We want to find, among 11 crystals that contain magnesium, one with a shear modulus of 13 GPa give or take 2 GPa. Each candidate is calculated in turn using UPET with PET-OMAD-S. Here is the volume per atom for each candidate, as found in earlier calculations.

| candidate | structure | volume per atom (Å³) |
|---|---|---|
| Mg2Cd | Cmcm | 20.882 |
| Mg3HgS4 | P-4m2 | 23.177 |
| Mg2PbSe2S | P-3m1 | 21.865 |
| Mg2TiSnO6 | R3 | 10.783 |
| Mg5Zn5Au2 | Pm | 17.702 |
| MgZn2N2 | P-3m1 | 10.781 |
| Mg4SiGe | P4/mmm | 21.243 |
| MgCdSeS | P3m1 | 25.352 |
| MgZn3Te2S2 | P3m1 | 24.371 |
| Mg2Al3InS8 | R-3m | 19.534 |
| MgAg3 | Cu3Au type | 16.929 |

Previous results for crystals that contain magnesium show shear modulus mostly decreasing as volume per atom increases, so the candidates are chosen with that in mind.

The first candidate is Mg3HgS4, and its shear modulus comes out at 17 GPa.

That is too high, so we move to a crystal with a larger volume per atom: MgZn3Te2S2, at 24.371 Å³. It gives 23 GPa.

For MgZn3Te2S2, the value went the wrong way despite the rule of thumb. The volume per atom does not tell the whole story. We need to come down, so we try MgCdSeS, whose volume per atom of 25.352 Å³ is larger. The calculation gives 14 GPa.

The result lies within the tolerance, which makes this crystal the answer.